**Screening crystals of space group P-1 for a specified volume per atom**

The target is a volume per atom of 15.3 Å³, within 1.0 Å³, among 10 crystals of space group P-1. Calculations with PBEsol in VASP were done for one candidate at a time.

For each candidate, the known mean atomic mass is shown in the table below.

```
candidate  mean atomic mass (u)
ZrTiSi4                    41.9
ZrHf3O8                    62.9
Si2GeSnO8                  31.3
CsP2H5O8                   20.5
MgSn3O4                    55.6
MgMoH2O5                   22.5
CsSb2Se4                   98.9
La3GeI5                   124.9
La3CI5                    118.1
La3SiI5                   119.9
```

In earlier results for crystals of space group P-1, the mean atomic mass and the volume per atom mostly rise together, with a higher mean atomic mass going with a larger volume per atom, and this guided the choice.

1. The search started with Si2GeSnO8, giving a volume per atom of 9.2 Å³.
2. The value is below the target, so the next candidate has a higher mean atomic mass. This is MgSn3O4 (55.6 u), which gives 17.0 Å³.
3. Based on a straight line through the last two results, the mean atomic mass needed is about 50.3 u. The closest remaining candidate is ZrTiSi4 (41.9 u), giving 15.2 Å³.

This is within the tolerance, so this crystal is the one that was being looked for.